The target was a median optical transition energy of 9.88 eV, within 0.06 eV, and the candidates were 9 crystals that contain barium. I calculated them one at a time with HSE06 in VASP.

For each candidate, the band gap from earlier calculations is shown in the table.

| candidate | structure | band gap (eV) |
|---|---|---|
| Ba3PbO4 | Amm2 | 2.7 |
| Ba2HfTiO6 | Fm-3m | 4.0 |
| Ba2SnO4 | I4/mmm | 4.4 |
| Ba3CdO4 | Amm2 | 1.6 |
| BaTiO3 | P4mm | 3.3 |
| Ba3SnO4 | Amm2 | 2.5 |
| BaO | NiAs type | 3.8 |
| Ba2BiSbO6 | R-3 | 2.9 |
| Ba2TaBiO6 | C2/m | 3.5 |

In earlier results for crystals that contain barium, the median optical transition energy was mostly higher when the band gap was larger, which I used to pick the next candidate.

First I calculated Ba3PbO4. Its median optical transition energy was 8.40 eV. Since the value was too low, I went for Ba2SnO4, with a larger band gap of 4.4 eV. It came out at 10.54 eV. Since the value was too high, I went for Ba2TaBiO6, with a smaller band gap of 3.5 eV. It came out at 8.57 eV. A linear estimate from the previous two results put the target at a band gap near 4.1 eV. Next was Ba2HfTiO6, whose band gap of 4.0 eV was the closest left, and it came out at 9.87 eV. Since that was close enough to 9.88 eV, this crystal was the one sought.